The goal is the biaxial strain in the (001) plane that brings the mean nearest-neighbour distance of ZnSnP2 (I-42d) to 2.408 Å, with a tolerance of 0.002 Å. The runs use HSE06 in VASP 6.6.1. The available runs cover -2, -1, 0, +1 and +2 % and no other settings.

Starting at 0 %, the calculation gives 2.427 Å.

Because stretching a crystal usually moves its atoms apart, a result that is too high points to −2 % as the next setting. That run gives 2.408 Å.

That is within the tolerance, which ends the search after two runs.